**Finding the thickness of a film with (100) faces that gives SnO2 (P4_2/mnm) a chosen minimum direct gap**

For SnO2 (P4_2/mnm), the minimum direct gap should reach 1.40 eV, within 0.03 eV. The task is to find the thickness of a film with (100) faces at which this happens. Each run is an LDA calculation in GPAW 26.7.0. The atomic positions and cells were relaxed with PBEsol beforehand. The set of possible settings is 4.8, 7.2, 9.5 and 11.9 Å, and no others can be run.

The first run, at 4.8 Å, gives 1.87 eV.

A value above the target at the end of the range leaves only one direction open. The run with 7.2 Å comes next and gives 1.59 eV.

The last step went the right way but not far enough. The next run is therefore at 9.5 Å, further on. It gives 1.39 eV.

The result matches 1.40 eV within the tolerance. So the search stops after three runs.